Using BLYP in GPAW 26.7.0, I calculate the lattice parameter a of one candidate at a time until one of 13 crystals with the rock-salt structure reaches 6.1109 Å, within 0.0700 Å.

As a guide, here is the known mean atomic mass of each candidate.

| candidate | mean atomic mass (u) |
|---|---|
| KBr | 59.50 |
| PbS | 119.63 |
| HfC | 95.25 |
| CdO | 64.20 |
| MgO | 20.15 |
| GaN | 41.87 |
| TaN | 97.48 |
| NbC | 52.46 |
| ScAs | 59.94 |
| InPd | 110.62 |
| NiO | 37.35 |
| TiTe | 87.73 |
| FeO | 35.92 |

Among crystals with the rock-salt structure, a higher mean atomic mass mostly goes with a larger lattice parameter a, as earlier results show. This tells me which candidate to try.

First I calculate GaN, which gives 4.3314 Å.

Too low, so the next candidate should have a higher mean atomic mass. I pick InPd, with 110.62 u, which gives 5.6188 Å.

The value falls short of the target, so I move to PbS, whose mean atomic mass of 119.63 u is higher. The calculation gives 6.1395 Å.

That matches the target of 6.1109 Å, and I stop after three runs.